The aim was to find the strain along [110] under uniaxial stress for which the minimum direct gap of Sr2HfSnO6 (I4/m) equals 4.911 eV within 0.010 eV. All runs used r2SCAN in the unnamed code. Calculations are available only at the following settings: -1, 0, +1 and +2 %.

At −1 %, the calculation gives 5.041 eV. A value above the target at the limiting setting restricted the search to the settings on the opposite side. Accordingly, +1 % was chosen for the second run, and it gave 4.914 eV. With the target of 4.911 eV reproduced within the tolerance, the search is complete.